Here the question is which of 10 crystals that contain cobalt gives a formation energy of 0.3070 eV/atom. A deviation of 0.0600 eV/atom is allowed. The formation energy is calculated candidate by candidate, using PBE in Quantum ESPRESSO. The mean atomic mass is already available for all candidates. The table gives it.

| candidate | mean atomic mass (u) |
|---|---|
| CoCu2 (I4/mmm) | 62.01 |
| Ti3Co2NiSi3 (Amm2) | 44.93 |
| CaCoSO (Cmcm) | 36.77 |
| Co5CuAg6 (P3m1) | 83.79 |
| CoNi2Cu3 (Pmmm) | 61.16 |
| Li4CoCuO4 (P2/m) | 21.42 |
| FeCoNi8PdPt (Pm) | 73.82 |
| Mn2Co3Pd3 (P-4m2) | 75.74 |
| FeCo2Ge (Heusler) | 61.59 |
| CrCoGe2 (P2_1) | 64.05 |

Among crystals that contain cobalt, a higher mean atomic mass mostly goes with a higher formation energy. Earlier results show this. We use it to pick the next candidate.

The search begins with FeCoNi8PdPt. The formation energy is -0.0299 eV/atom. That is too low. So the next crystal should have a higher mean atomic mass. The choice is Co5CuAg6, with a mean atomic mass of 83.79 u. It gives 0.2718 eV/atom. This is the crystal we were looking for.